The aim was to find the pressure at which the band gap of H11C16N3 (P-1) reached 1.60 eV within 0.01 eV. This was determined from rVV10 calculations in the unnamed plane-wave code. The grid of settings comprised 0, 1, 2 and 3 GPa only.

Starting at 0 GPa, we obtained 1.70 eV.
The starting run was made at the end of the available range, and its value was too high. Only settings on one side were left, and 2 GPa was tried next. It gave 1.53 eV.
A straight line through the last two runs reached the target at about 1.2 GPa. The nearest available setting was 1 GPa, which gave 1.60 eV.
With this result inside the tolerance, the search ended.

All runs described above are listed in the table below in the order in which they were performed.

<table>
<tr><th>pressure (GPa)</th><th>band gap (eV)</th></tr>
<tr><td>0</td><td>1.70</td></tr>
<tr><td>2</td><td>1.53</td></tr>
<tr><td>1</td><td>1.60</td></tr>
</table>